### Tuning the minimum direct gap of AlInAs2 (P-4m2) through the biaxial strain in the (001) plane

I wanted to find the biaxial strain in the (001) plane at which AlInAs2 (P-4m2) has a minimum direct gap of 1.15 eV (tolerance 0.01 eV), so I ran VASP 6.6.1 with HSE06 at several settings. I should mention that the geometries were relaxed beforehand with PBE. The settings available to me are 0, +1, +2 and +3 %, and nothing in between.

At 0 %, the first result was 1.28 eV.

The value from my first run was too high, and that run had used the last setting available in that direction. That left one side only, so I tried +2 % and got 1.20 eV.

From a linear estimate based on the last two results, the target should lie near +3.2 %. I ran the closest available setting, +3 %, and got 1.15 eV.

This is close enough to 1.15 eV, and the search ended with that run.